To find out which biaxial strain in the (0001) plane gives Si7SnC8 (R3m) an in-plane stress of 5.2 GPa, within 0.5 GPa, we carry out a series of PBE calculations in VASP. Calculations are available only at the following settings: -1, -0.5, +0.5 and +1 %.

We begin at −0.5 % and obtain −2.6 GPa.
The value so far is too low. Since more stretching needs more tensile stress, the next setting to try is +0.5 %, which gives 2.5 GPa.
A straight line through the last two runs reaches the target at about +1.03 %. The nearest available setting is +1 %, which gives 5.0 GPa.
This is close enough to 5.2 GPa to end the search, which took three runs in total.

To summarise the procedure, the runs are set out below in the order in which they were carried out.

```
strain (%)	in-plane stress (GPa)
-0.5	-2.6
0.5	2.5
1	5.0
```